Matching a target mean nearest-neighbour distance within crystals of four elements

The search looks among 10 crystals of four elements for one with a mean nearest-neighbour distance of 2.63 Å, to within 0.02 Å. Candidates are calculated one after the other with optB86b-vdW in VASP. Below, each candidate is listed with its mean atomic mass, which is known beforehand.

| candidate | structure | mean atomic mass (u) |
|---|---|---|
| MgCd5Te3Se3 | P3m1 | 101 |
| RbWN2F | P4/mmm | 63 |
| LiAgB2S4 | I-4 | 33 |
| K4CdAsP | R3m | 54 |
| GaIn2Sb2P | P3m1 | 96 |
| AlInSbP | P3m1 | 74 |
| Mn3GaCo3Pb | P4mm | 77 |
| ZrHfCN | P2/m | 74 |
| Li2MgZrO4 | I-4m2 | 24 |
| HfTiSiGe | Pmmm | 82 |

The choice is guided by a trend seen in earlier results for crystals of four elements: those with a higher mean atomic mass mostly show a larger mean nearest-neighbour distance. The first candidate is ZrHfCN, with a mean nearest-neighbour distance of 2.30 Å. That is too low, so a crystal with a higher mean atomic mass comes next: GaIn2Sb2P, whose mean atomic mass is 96 u. It gives 2.63 Å. This crystal is the one that was looked for, so the search ends after two runs.